Tuning the lattice parameter c of SiGeO4 (Cmmm) by pressure

Calculations with PBE in CP2K determine the pressure at which the lattice parameter c of SiGeO4 (Cmmm) comes to 2.8080 Å, within 0.0008 Å. Runs are available only at 0, 2, 4, 6 and 8 GPa.

Starting at 0 GPa gives a value of 2.8105 Å. So far the value was too high. The next setting, 4 GPa, lies on the side indicated by the fact that pressure usually shortens the lattice parameters. Its result was 2.8022 Å. A straight line through the last two runs reaches the target at about 1.2 GPa. The nearest available setting, 2 GPa, gives 2.8064 Å. Between the adjacent settings 0 GPa and 2 GPa, the result passes the target of 2.8080 Å. Both values miss the tolerance. The best available is 2 GPa, giving 2.8064 Å. Interpolating linearly, the target would be reached at about 1.2 GPa.